This section determines the share of Ge replaced by C at which the volume per atom of Ge (diamond) reaches 14.2 Å³, within 0.9 Å³. The answer is obtained from PBEsol calculations in VASP. The available runs are restricted to the settings 0, 37.5, 50, 87.5 and 100 %.

The first run, at 100 %, gives 5.6 Å³. Because the initial run was made at the extreme setting and its value was too low, the search could continue in one direction only. At 87.5 % the value is 7.1 Å³. A straight line through the last two runs reaches the target at about 28 %. The nearest available setting is 37.5 %, which gives 14.3 Å³. This lies within the tolerance, and the search is complete after three runs.

For reference, the complete sequence of runs is tabulated below.

```json
[
  {"share replaced (%)": 100, "volume per atom (Å³)": 5.6},
  {"share replaced (%)": 87.5, "volume per atom (Å³)": 7.1},
  {"share replaced (%)": 37.5, "volume per atom (Å³)": 14.3}
]
```